Searching crystals of space group P-43m for a target minimum direct gap

The minimum direct gap should be 1.68 eV, within 0.10 eV. Candidates: 11 crystals of space group P-43m, calculated in turn with LAK in VASP 6.6.1. Earlier calculations give the volume per atom of each candidate:

```
candidate,volume per atom (Å³)
Ge3C5,10.6
ScAl3N4,11.5
Sc3AlN4,13.7
Hf4CoIr3Sb4,20.7
Zr3GeO8,11.1
Zr4CoIr3Sb4,21.2
GaIn3N4,15.0
Si3C5,9.2
SiC7,6.9
Ti4CoIr3Sb4,19.2
Mg3Ag2Se4,26.3
```

In earlier results for crystals of space group P-43m, volume per atom and minimum direct gap mostly move in opposite directions: a larger volume per atom goes with a smaller minimum direct gap. The next candidate is chosen on that basis.

ScAl3N4 is calculated first and gives 4.45 eV.

Too high, so a crystal with a larger volume per atom is next: Mg3Ag2Se4 (volume per atom 26.3 Å³). It gives 1.62 eV.

That is within the tolerance around the target of 1.68 eV, so this crystal is the answer. The search took two runs.